Out of 11 crystals that contain arsenic, we want the one with a density of 5.04 g/cm³, within 0.20 g/cm³. Calculations use PBEsol in GPAW and treat one candidate at a time.

The table lists the mean atomic mass of the candidates, which is known in advance.

```
candidate            mean atomic mass (u)
Sb2As2Te3Se3 (C2/m)                   101
YScTa2Ga4As4 (C222)                    90
Al6As5P (Cm)                           47
Li4Zn4As3P (P-43m)                     45
Hf3Ru3As2P (P-6)                      113
Cs2AuAsCl6 (Fm-3m)                     75
AlAsO4 (I-4)                           28
MnAs (zinc blende)                     65
Li2AsPSe4 (Cm)                         54
Al5Ga2As7 (C2)                         57
Ga6SbAs5 (P3m1)                        76
```

Previous results for crystals that contain arsenic indicate that the density is mostly higher when the mean atomic mass is higher. That helps us choose among the candidates.

For YScTa2Ga4As4, the first crystal we calculate, the density is 8.63 g/cm³. The value exceeds the target. Next is Li2AsPSe4, with a lower mean atomic mass, namely 54 u. The calculation gives 4.51 g/cm³. A linear estimate from the last two points suggests a mean atomic mass near 59 u. The closest remaining candidate is Al5Ga2As7, at 57 u, which gives 4.12 g/cm³. Here the trend breaks down: Al5Ga2As7 ends up further from the target. We keep in mind that the mean atomic mass is only a rough guide and continue. With the value too low, the next choice is MnAs, which has a higher mean atomic mass of 65 u and gives 5.16 g/cm³. This crystal matches the target of 5.04 g/cm³, and the search ends after four runs.